At what shear strain between [100] and [001] does the mean nearest-neighbour distance of In2SbP (P-4m2) reach 2.6148 Å, to within 0.0004 Å? We answer this with calculations using LDA in CP2K. Only the settings 0, +1.2, +2.4 and +3.6 % are open to calculation, and no values in between can be tried.

At 0 %, the starting point, the result is 2.6231 Å. An extreme setting was used first, and it produced a value above what we want. The search can only go one way from there. The next run, with +2.4 %, gives 2.6175 Å.

A straight line through the last two runs reaches the target at about +3.6 %. The nearest setting available is +3.6 %, which gives 2.6149 Å. The search is finished, since this value is close enough to 2.6148 Å. It took three runs.